Using PBEsol in the unnamed plane-wave code, I look for the biaxial strain in the (001) plane at which Fe2SbAs (Amm2) reaches a maximum atomic spin moment of 1.364 μB, within 0.020 μB. Available settings: 0, +1, +2 and +3 %. Calculations at other settings are not possible.

I start at 0 % and obtain 1.163 μB. My first run used the setting at one end of the range, and its result came out too low. That leaves only settings on one side, so I ran +2 % next, which gives 1.372 μB. This meets the target within the tolerance, which ends the search after two runs.